At which volume per atom does the pressure of Ir (fcc) come to -28.3 GPa, within 2.0 GPa? This is answered by RPBE calculations carried out in the unnamed code. Calculations can be carried out only at 14.105, 14.675, 14.743, 15.312, 15.868 and 16.456 Å³.

The calculation at 14.105 Å³ yields 14.7 GPa.

It is known that a smaller volume means a higher pressure. With the current value too high, 15.312 Å³ was therefore chosen next, and -12.7 GPa was obtained.

The linear estimate based on the last two runs is 15.999 Å³. Taking the nearest available setting, 15.868 Å³, yields -20.9 GPa.

A straight line through the last two runs reaches the target at about 16.370 Å³. The nearest available setting is 16.456 Å³, which gives -27.9 GPa.

With this, -28.3 GPa is matched within the tolerance after four runs, and the search is closed.